The question is at which biaxial strain in the (0001) plane the strain normal to the plane of Ni4Si3Ge (R3) reaches 1.661 %, within 0.300 %. It is answered by PET-OMat-S calculations in UPET. The runs are restricted to -2.4, -1.2, +1.2 and +2.4 %.

A first run at -2.4 % gives 3.579 %.
Because a crystal that is stretched in a plane usually gets thinner across it, a value that is too high indicates on which side the next setting should lie. The setting +1.2 % was taken and yielded -1.532 %.
About -1.0 % is obtained as a linear estimate from the last two runs. -1.2 % is the nearest setting available, and 1.717 % is found there.
The target of 1.661 % is reached within the tolerance. No further settings were tried.